The task was to set the pressure so that BaSrZr2O6 (Fm-3m) had a lattice parameter a of 8.2555 Å, within 0.0100 Å. Calculations with PBEsol in Quantum ESPRESSO answered it. Runs were possible only at 0, 4, 8 and 16 GPa.

The first run was at 0 GPa. It gave 8.3172 Å. Pressure usually shortens the lattice parameters. The value so far was too high, so this fixed the side to search. We ran 4 GPa and obtained 8.2533 Å. This was within the tolerance. The search stopped. The runs, interpolated, put exactly 8.2555 Å at about 3.86 GPa.